The goal is a crystal with a minimum direct gap of 4.1 eV, within 0.1 eV, from among 10 crystals that contain gallium. Each candidate is computed separately using r2SCAN in VASP. Values of the volume per atom from earlier calculations are given below for all candidates.

```
candidate  structure  volume per atom (Å³)
RbHf2GaO6     P4/mmm                14.408
Ga2O3           Cmcm                 9.271
Al2GaSb3        Imm2                29.349
V2AlGaO8         P-1                 9.473
GaHO2         Pmn2_1                 7.890
La2AlGaO6        R-3                11.348
MgAlGaS4         R3m                20.366
Ga4SbAs2P      P-42m                23.534
VGaO4           Cmmm                 9.854
GaAlSb2       Pmc2_1                29.200
```

In earlier results for crystals that contain gallium, the volume per atom and the minimum direct gap mostly move in opposite directions: a larger volume per atom comes with a smaller minimum direct gap. The search uses this.

The calculation for Ga4SbAs2P, the first candidate, yields 0.5 eV.

A value below the target calls for a smaller volume per atom. The choice is GaHO2, whose volume per atom is 7.890 Å³, and its result is 4.1 eV.

The result matches the target of 4.1 eV within the tolerance. This crystal is the one looked for.